Goal of this workflow: a maximum atomic spin moment of 3.621 μB (within 0.006 μB) for MnTe (NiAs type), reached by adjusting the biaxial strain in the (0001) plane. Each run is a PBEsol calculation in GPAW. You can choose from 0, +1.2, +2.4 and +3.6 %. Other settings cannot be run.

We start at +2.4 % and get 3.660 μB. This is too high. To find out which way the value moves, we make a second run at +3.6 % and get 3.691 μB. The last two results, joined by a straight line, point to about +0.9 %. Running at the nearest available setting, +1.2 %, gives 3.621 μB. Since the value is within the tolerance, the workflow stops at this point.